**Finding the thickness of a film with (110) faces that gives CdO (zinc blende) a target band gap**

At what thickness of a film with (110) faces does the band gap of CdO (zinc blende) reach 0.777 eV, within 0.040 eV? We answer this with PBE+D3 calculations in SIESTA. The settings open to us are limited to 3.6, 7.3, 10.9 and 14.6 Å.

Starting at 10.9 Å, we obtain 0.559 eV. That is too low, and one run does not show which way to go, so we tried 14.6 Å next, which gives 0.415 eV. This went in the wrong direction. Turning to the other side, the run at 7.3 Å gives 0.758 eV. That falls within the tolerance, which ends the search after three runs.